Searching crystals of space group C2/m that contain nitrogen for a chosen bulk modulus

Using PBEsol in VASP 6.6.1, we calculate the bulk modulus of 12 crystals of space group C2/m that contain nitrogen one at a time until one reaches 182.14 GPa, within 5.00 GPa. As a starting point, the following table gives the formation energy of each candidate, taken from earlier calculations.

| candidate | formation energy (eV/atom) |
|---|---|
| Mg2HgC3N6 | −0.30 |
| Y2ScGaN4 | −1.39 |
| Sc3InN4 | −1.50 |
| Mg2ZnC3N6 | −0.48 |
| Sc2GaIn3N6 | −0.61 |
| ScGaIn4N6 | −0.24 |
| Sc4AlGaN6 | −1.58 |
| Mg2CdC3N6 | −0.45 |
| ScAl2In3N6 | −0.62 |
| YSc2InN4 | −1.43 |
| ScAl5N6 | −1.47 |
| Ba4Sr2H3N3 | −0.65 |

Earlier results give a useful pointer here: among crystals of space group C2/m that contain nitrogen, those with a higher formation energy tend, in most cases, to have a lower bulk modulus.

1. Starting with Mg2ZnC3N6, we obtain a bulk modulus of 109.74 GPa.
2. This is too low, so a crystal with a lower formation energy is chosen next: Y2ScGaN4, with a formation energy of −1.39 eV/atom. It gives 179.40 GPa.

That crystal meets the target within the tolerance, so the search concludes here, having taken two runs.